The question was at which biaxial strain in the (0001) plane the lattice thermal conductivity at 300 K of Al2GaAsP2 (P3m1) reaches 30.89 W/(m K), within 0.40 W/(m K). I answered it with PBEsol calculations in VASP. The setup allows runs at 0, +1, +2 and +3 %, but not at any other setting.

At 0 %, the first result was 38.95 W/(m K). After the first result came back too high at an end of the range, the search could only go one way. +2 % was next in line and returned 34.03 W/(m K).

The last two runs, joined by a straight line, point to roughly +3.3 %. I used +3 %, the closest available, and it gave 30.91 W/(m K). Since that falls inside the tolerance, no further runs were needed. In total it took three runs.